Out of 8 films with (11-20) faces, we want the one with a surface energy of 0.89 J/m², give or take 0.02 J/m². Each candidate gets its own PBEsol run in SIESTA 5.4.2.

We already know the mean nearest-neighbour distance of each candidate from earlier calculations. Here they are.

```
candidate	crystal structure	film	mean nearest-neighbour distance (Å)
Ga2PN(11-20)	P3m1	5.3 Å	2.0200
GaInBiSb(11-20)	R3m	6.8 Å	2.7582
ZnCdO2(11-20)	R3m	3.4 Å	1.9097
SrCuSb(11-20)	P6_3/mmc	4.5 Å	2.7069
GaInP2(11-20)	P3m1	8.0 Å	2.3984
NiTeSe(11-20)	P3m1	5.6 Å	2.3864
TiBeB(11-20)	P-6m2	4.9 Å	1.9992
Sb(11-20)	R-3m	13.0 Å	2.8731
```

In films with (11-20) faces, earlier results link the two the other way round. A larger mean nearest-neighbour distance mostly means a lower surface energy. We let that steer the choice.

Let's begin with GaInP2(11-20). We get 0.65 J/m².

The value is too low, so we move to a smaller mean nearest-neighbour distance. We take NiTeSe(11-20) (2.3864 Å) and get 0.89 J/m².

That is within the tolerance of the target. So we have found it, after two runs.